## Which of the crystals of space group P-6m2 has the transverse speed of sound we want

We have 14 crystals of space group P-6m2 and want one whose transverse speed of sound is 2.51 km/s, give or take 0.09 km/s. We calculate the transverse speed of sound for one candidate after another with PET-MAD-S 1.6 in UPET. From earlier calculations we already have the mean nearest-neighbour distance of each candidate, and we put them in a table.

```json
[
  {"candidate": "KSr2AsBr2", "mean nearest-neighbour distance (Å)": 3.206},
  {"candidate": "GaAg2Sn", "mean nearest-neighbour distance (Å)": 2.841},
  {"candidate": "KSr2AsCl2", "mean nearest-neighbour distance (Å)": 3.132},
  {"candidate": "SrCdSi", "mean nearest-neighbour distance (Å)": 2.882},
  {"candidate": "BaAlGa", "mean nearest-neighbour distance (Å)": 2.937},
  {"candidate": "Na2Be2SbAs", "mean nearest-neighbour distance (Å)": 2.596},
  {"candidate": "WMo2N3", "mean nearest-neighbour distance (Å)": 2.156},
  {"candidate": "RuMoGe", "mean nearest-neighbour distance (Å)": 2.567},
  {"candidate": "TaRuWC", "mean nearest-neighbour distance (Å)": 2.292},
  {"candidate": "Zr6AlSiC4", "mean nearest-neighbour distance (Å)": 2.405},
  {"candidate": "Sc5GaN6", "mean nearest-neighbour distance (Å)": 2.118},
  {"candidate": "W2Mo3N5", "mean nearest-neighbour distance (Å)": 2.157},
  {"candidate": "Ta2SeS", "mean nearest-neighbour distance (Å)": 2.531},
  {"candidate": "Nb3VC2N2", "mean nearest-neighbour distance (Å)": 2.085}
]
```

If we look at earlier results for crystals of space group P-6m2, a larger mean nearest-neighbour distance mostly comes with a lower transverse speed of sound. We choose the next candidate with that in mind.

We begin with W2Mo3N5 and get 3.03 km/s.

Since we're above the target, we try Zr6AlSiC4, with its larger mean nearest-neighbour distance of 2.405 Å. It gives 4.16 km/s.

That goes against the rule of thumb: Zr6AlSiC4 takes us away from the target. Clearly mean nearest-neighbour distance isn't the whole story, so we continue. Since we're above the target, we try KSr2AsCl2, with its larger mean nearest-neighbour distance of 3.132 Å. It gives 1.96 km/s.

We take a linear estimate through the last two results: a mean nearest-neighbour distance of about 2.950 Å. The best match left is BaAlGa, at 2.937 Å, which gives 2.42 km/s.

That matches what we want, so this crystal is our answer.